PET-MAD-S 1.6 calculations in UPET locate the biaxial strain in the (100) plane that gives Ag2W3 (Fmmm) a volume per atom of 16.875 Å³, within 0.030 Å³. The setup permits calculations at -1.2, 0, +1.2 and +2.4 % and at no other settings.

At −1.2 %, the first run yields 16.239 Å³. The current result is too low, and stretching a crystal usually gives it more volume. The search therefore tries 0 % next and obtains 16.440 Å³. From the last two runs, a linear estimate gives about +2.6 %. The closest setting is +2.4 %, and it gives 16.875 Å³. That meets the target of 16.875 Å³ within the tolerance, and the search stops.